Finding the biaxial strain in the (0001) plane at which Al5As3P2 (R3m) reaches a target band gap

The goal is a band gap of 1.355 eV for Al5As3P2 (R3m), within 0.008 eV, by adjusting the biaxial strain in the (0001) plane. The runs below were done with PBE in Quantum ESPRESSO. Only the following settings can be run: -1, -0.5, 0, +0.5 and +1 %.

A first run at 0 % comes out at 1.402 eV. That is too high, and from one run alone it is not clear which way to go, so a second run is made at -0.5 %. It gives 1.361 eV. That is within tolerance of the target, so the search stops here.